Finding a crystal with a given mean nearest-neighbour distance among crystals that contain selenium

Among 9 crystals that contain selenium, which one has a mean nearest-neighbour distance of 2.51 Å, within 0.02 Å? Calculations with PBEsol in VASP check one candidate at a time.

The table below gives the known mean atomic mass of each candidate.

| candidate | structure | mean atomic mass (u) |
|---|---|---|
| Zr3HfSe8 | R-3m | 90.3 |
| Pb4Te3Se | Pmmm | 161.3 |
| Sr2CdSe2F2 | P-4m2 | 69.1 |
| MgPb2Se2S | Immm | 104.8 |
| Sn4TeSe3 | Pm-3m | 104.9 |
| Sn4PbTe4Se | I4/mmm | 127.1 |
| Mg4Ta2Se9 | P-3c1 | 78.0 |
| ZrTi3Se8 | P-4m2 | 72.2 |
| CdAg2SnTe2Se2 | Fmm2 | 107.5 |

Earlier results for crystals that contain selenium show that a higher mean atomic mass mostly goes with a larger mean nearest-neighbour distance. We use this to choose.

First candidate: Sn4TeSe3. Result: 3.02 Å.

This is too high, so we need a lower mean atomic mass. ZrTi3Se8 has 72.2 u. Its result is 2.52 Å.

This is the crystal we were looking for.